For Sc2GaInO6 (P-3m1), we search for the biaxial strain in the (0001) plane that gives a mean nearest-neighbour distance of 2.052 Å, within 0.002 Å, using LDA as implemented in GPAW 26.7.0. We compute this quantity only at -2, -1, 0, +1 and +2 %.

The first run, at 0 %, gives 2.036 Å. With the current value too low, we turn to +2 %, because stretching a crystal usually moves its atoms apart. This run yields 2.051 Å. With this value inside the tolerance around the target of 2.052 Å, the search concludes.